Pressure needed to reach a target lattice parameter a in CdSe (wurtzite)

Using AM05 in Quantum ESPRESSO, we determine at which pressure the lattice parameter a of CdSe (wurtzite) comes to 4.3156 Å, within 0.0020 Å. Keep in mind that runs exist only for 0, 0.5, 1 and 1.5 GPa, so the answer must be one of these settings.

The first run, at 1 GPa, gives 4.2869 Å.

The value so far is too low. Since pressure usually shortens the lattice parameters, the next setting to try is 0 GPa, which gives 4.3144 Å. This meets the target within the tolerance, and the search stops after two runs.